This section searches 10 crystals of space group C2/m for a density of 10.9 g/cm³, with a tolerance of 0.3 g/cm³. The density of each candidate is computed in turn with the unnamed plane-wave code at the PBE level.

Each candidate is listed below with its known mean atomic mass.

```
candidate,mean atomic mass (u)
K,39
P,31
Ag4BrCl3,77
Be3B2,10
Ta2Al5,71
Ti3Se,56
Mo2H,64
Hg,201
Al3BP4,27
Te,128
```

For crystals of space group C2/m, earlier results indicate that the density is mostly higher when the mean atomic mass is higher. This rule guided the next choice.

1. The search begins with Al3BP4, which gives 2.4 g/cm³.
2. The value is below the target, and Hg, with a higher mean atomic mass of 201 u, is tried next. It gives 10.7 g/cm³.

Since the result agrees with 10.9 g/cm³, this crystal is the one that was looked for.